## Screening crystals of the WC type for a target density

Target: a density of 6.726 g/cm³, within 0.200 g/cm³, among 11 crystals of the WC type. Each candidate is calculated in turn with PBEsol in GPAW 26.7.0.

For guidance, the table gives the already known mean atomic mass of every candidate.

| candidate | mean atomic mass (u) |
|---|---|
| RuMo | 99 |
| MoAs | 85 |
| NbP | 62 |
| CoP | 45 |
| SnSb | 120 |
| TiRh | 75 |
| NbCo | 76 |
| LiMg | 16 |
| AlAg | 67 |
| SiSb | 75 |
| CoPt | 127 |

Within crystals of the WC type, the mean atomic mass and the density have tended to rise together: those with a higher mean atomic mass mostly have a higher density. This informs the choice. A first calculation for NbCo returns 9.092 g/cm³. That is too high, so a crystal with a lower mean atomic mass is next: NbP, with a mean atomic mass of 62 u. It gives 6.601 g/cm³. Target of 6.726 g/cm³ met. This crystal is the one the search was after.